## Finding the pressure that gives SiO2 (rutile) a target elastic constant C11

This workflow looks for the pressure that brings the elastic constant C11 of SiO2 (rutile) to 443.8 GPa, with a tolerance of 4.0 GPa. The calculations use PBEsol in Quantum ESPRESSO. No run can be made at settings other than 0, 4, 8 and 16 GPa.

The starting point is 8 GPa, and the result there is 465.3 GPa.

The value so far is too high, but one run gives no direction. A second run at 16 GPa gives 502.8 GPa.

A straight line through the last two runs reaches the target at about 3.4 GPa. The nearest available setting is 4 GPa, which gives 443.8 GPa.

The search is complete after three runs, because this value is within the tolerance.